### Biaxial strain in the plane normal to [001] as a means to set the band gap of GaSe (P6_3/mmc)

At which biaxial strain in the plane normal to [001] does the band gap of GaSe (P6_3/mmc) come to 0.83 eV, within 0.20 eV? This is answered with r2SCAN+rVV10 in the unnamed code. The calculations cover only the settings -2.13, -2.04, 0 and +4.43 %.

A first run is made at 0 %. The result is 1.47 eV. This lies above the target. To find the direction, a second run is made at −2.04 %. The result is 1.71 eV. A straight line through the last two points crosses the target at about +5.440 %. The run at +4.43 %, the nearest setting, gives 0.46 eV. Between 0 % and +4.43 % there is no further setting. The target of 0.83 eV falls between their results, but neither lies within the tolerance. So the search stops here. The closer one is +4.43 %, giving 0.46 eV. A linear estimate places the target at about +2.807 %.

The table that follows summarises the runs. Their order is the order of calculation.

| strain (%) | band gap (eV) |
|---|---|
| 0 | 1.47 |
| −2.04 | 1.71 |
| 4.43 | 0.46 |